**Search over biaxial strain in the (001) plane for a wanted density of states near the Fermi level of HfTiVN3 (I4mm)**

The question was at which biaxial strain in the (001) plane the density of states near the Fermi level of HfTiVN3 (I4mm) reaches 0.59 states/eV per atom, within 0.01 states/eV per atom. It was answered by calculations with PBEsol in VASP. The answer has to be looked for among -2.4, -1.2, 0, +1.2 and +2.4 %, since runs are possible at these settings only.

The first run, at -1.2 %, gave 0.47 states/eV per atom. Too low a value was obtained, and one run does not show which way to go. A second run at 0 % gave 0.51 states/eV per atom.

From a straight line through the last two runs, the target is expected at about +2.4 %. The closest available setting is +2.4 %, and it gave 0.58 states/eV per atom. With this result the target of 0.59 states/eV per atom is reached within the tolerance, and the search was ended after three runs.